Finding the right volume per atom among crystals of space group Cmmm that contain platinum

The task is to find, among 9 crystals of space group Cmmm that contain platinum, one with a volume per atom of 14.89 Å³, give or take 0.10 Å³. Candidates are calculated one by one with PBEsol in VASP 6.6.1.

The table below gives the mean atomic mass, already known, for each of the candidates.

```
candidate   mean atomic mass (u)
Fe2PdPt                   103.30
Mn3Ni2Pt                   79.55
SrPt3O6                    76.89
Ag3Pt                     129.67
Al4CoCuPt2                 77.57
Ni5Pd2Pt                   87.67
Fe2Ni9Pt                   69.58
Ni2PtRu3                  102.61
MnNi5Pt2                   92.32
```

Looking at earlier results for crystals of space group Cmmm that contain platinum, a higher mean atomic mass generally comes with a larger volume per atom. This trend, limited to crystals of space group Cmmm that contain platinum, shapes the search.

The first candidate is Ni2PtRu3, with a volume per atom of 12.74 Å³. The result falls short, pointing to a crystal with a higher mean atomic mass. We take Ag3Pt, at 129.67 u, and obtain 16.18 Å³. To bring the value down, the next choice has a lower mean atomic mass: Fe2PdPt, at 103.30 u, giving 13.28 Å³. So the search stops short. Taken together with the rule that has guided it, the results so far place the wanted mean atomic mass between 103.30 u and 129.67 u, and not one of the candidates left to try lies there. Of everything calculated, Ag3Pt came nearest, with 16.18 Å³.